Which of 12 crystals of space group C2 has a formation energy of −2.99 eV/atom, within 0.10 eV/atom? To find out, the formation energy is calculated with MACE-MPA-0 in MACE 0.3.16, one candidate at a time. The following table lists the mean nearest-neighbour distance of the candidates, known from earlier calculations.

```json
[
  {"candidate": "K2FeCoSe4", "mean nearest-neighbour distance (Å)": 2.5776},
  {"candidate": "LuSc5Ta2O14", "mean nearest-neighbour distance (Å)": 2.0333},
  {"candidate": "LuB3O6", "mean nearest-neighbour distance (Å)": 1.4582},
  {"candidate": "ZrTa2Si4Ge2", "mean nearest-neighbour distance (Å)": 2.6337},
  {"candidate": "Si3CO8", "mean nearest-neighbour distance (Å)": 1.5321},
  {"candidate": "ZnGe2SnO7", "mean nearest-neighbour distance (Å)": 1.8159},
  {"candidate": "ZrHfTi2Cr2N6", "mean nearest-neighbour distance (Å)": 2.0905},
  {"candidate": "CdSi2GeO7", "mean nearest-neighbour distance (Å)": 1.7166},
  {"candidate": "HfTi", "mean nearest-neighbour distance (Å)": 2.9583},
  {"candidate": "CdSi2PbO7", "mean nearest-neighbour distance (Å)": 1.7470},
  {"candidate": "CdSi2SnO7", "mean nearest-neighbour distance (Å)": 1.7326},
  {"candidate": "TaNb7C4N4", "mean nearest-neighbour distance (Å)": 2.2421}
]
```

Among crystals of space group C2, a larger mean nearest-neighbour distance has mostly gone with a higher formation energy in earlier results, and the search uses this to pick candidates.

First up is ZnGe2SnO7, which gives −1.75 eV/atom. The value is above the target, so the next choice is LuB3O6, with a smaller mean nearest-neighbour distance of 1.4582 Å, and it gives −2.93 eV/atom. This is the crystal the search was looking for, found after two runs.